The biaxial strain in the (001) plane that gives CdHgS2 (P-4m2) a chosen volume per atom

The volume per atom of CdHgS2 (P-4m2) should come to 25.07 Å³, within 0.02 Å³. The biaxial strain in the (001) plane that achieves this is sought with PBEsol in VASP 6.6.1. At -2.25, -1.5, -0.75 and 0 % a run is possible, and at no other setting.

At 0 %, the first result is 25.16 Å³. Because stretching a crystal usually gives it more volume, a value that is too high calls for a move toward -1.5 %. There the result is 24.96 Å³. A straight line through the last two runs reaches the target near -0.68 %. The nearest available setting is -0.75 %, which gives 25.06 Å³. Close enough to 25.07 Å³. The search stops after three runs.